**The pressure at which GeAs2Te2S2 (Cm) attains a specified lattice parameter b**

The lattice parameter b of GeAs2Te2S2 (Cm) is to be brought to 5.492 Å, within 0.005 Å, by adjusting the pressure. All runs use PBEsol in VASP. Results can be obtained at 0, 2, 4 and 6 GPa. Intermediate or additional settings are not available.

At 2 GPa, the initial calculation yields 5.439 Å. At this stage the result is too low. It is known that pressure usually shortens the lattice parameters. The search therefore moves to 0 GPa, where the value is 5.493 Å. With this result inside the tolerance, the search stops. By interpolation, a value of precisely 5.492 Å corresponds to roughly 0.04 GPa.